**Ag4TeSe5 (I4/m): share of Se replaced by S needed for a given refractive index at 193 nm**

Looking for the share of Se replaced by S that gives Ag4TeSe5 (I4/m) a refractive index at 193 nm of 1.337 (within 0.010). Using PBEsol in VASP. We can compute at 0, 40, 60, 80 and 100 % and at no other settings.

Initial setting 40 %. Got 1.185. Under the target. A second setting is needed, 60 %. Result is 1.226. Still short of target. Pushed on to 80 %. Result is 1.286. A line through the last two points hits the target near 97 %. Closest option is 100 %. Got 1.343. This meets the target of 1.337. Done after four runs.